Problem: which of 10 indium-doped crystals that contain nitrogen has a change in volume per atom of 2.2 %, within 0.2 %? The change in volume per atom is calculated with SevenNet-0 in SevenNet, one candidate at a time. Earlier calculations give the distance to the site's neighbours for each candidate, as listed below.

| candidate | crystal structure | defect | mean distance to neighbours (Å) |
|---|---|---|---|
| Zr2AlN | P6_3/mmc | In-doped, cell of 32 atoms | 3.17 |
| ZnSiN2 | Pna2_1 | In-doped, cell of 32 atoms | 2.17 |
| Si3N4 | I-43d | In-doped, cell of 28 atoms | 2.11 |
| AlN | wurtzite | In-doped, cell of 48 atoms | 2.12 |
| Ge2SiN4 | I-42d | In-doped, cell of 28 atoms | 2.11 |
| W2MoN3 | P3m1 | In-doped, cell of 48 atoms | 2.16 |
| ZrN | rock salt | In-doped, cell of 32 atoms | 2.36 |
| Si2GeN4 | Imma | In-doped, cell of 28 atoms | 2.17 |
| Sr3CrN3 | P6_3/m | In-doped, cell of 28 atoms | 2.16 |
| MgGeN2 | Pna2_1 | In-doped, cell of 32 atoms | 2.18 |

Within indium-doped crystals that contain nitrogen, earlier results show that candidates with a larger distance to the site's neighbours mostly have a smaller change in volume per atom. The next candidate is chosen accordingly.

In-doped Zr2AlN is calculated first and gives 0.7 %.

The value is below the target. The next candidate, In-doped ZrN, has a smaller distance to the site's neighbours of 2.36 Å and yields 0.3 %.

The rule of thumb fails for In-doped ZrN, whose result moved away from the target. So the distance to the site's neighbours is not sufficient as a guide, and the search proceeds. Since the value is below the target, we move to a smaller distance to the site's neighbours and take In-doped Si3N4, whose distance to the site's neighbours is 2.11 Å. The result is 5.0 %.

A line through the last two points meets the target at a distance to the site's neighbours of about 2.26 Å. In-doped MgGeN2, with 2.18 Å, lies closest and yields 2.1 %.

In-doped MgGeN2 meets the target with 2.1 %, after four runs.